This search looks for the biaxial strain in the (001) plane that brings the density of Bi3SbTe6 (Pm) to 7.394 g/cm³, to within 0.010 g/cm³, using PBE+D3(BJ) calculations in VASP 6.6.1. Only the settings 0, +1.5, +3 and +4.5 % are supported for runs.

At 0 %, the first run yields 7.581 g/cm³. The result is too high, and because stretching a crystal usually lowers its density, the search moves to +1.5 %. This run gives 7.484 g/cm³. The linear estimate from the last two runs is about +2.9 %. The run at +3 %, the closest available setting, gives 7.397 g/cm³. That lies within the tolerance, which ends the search.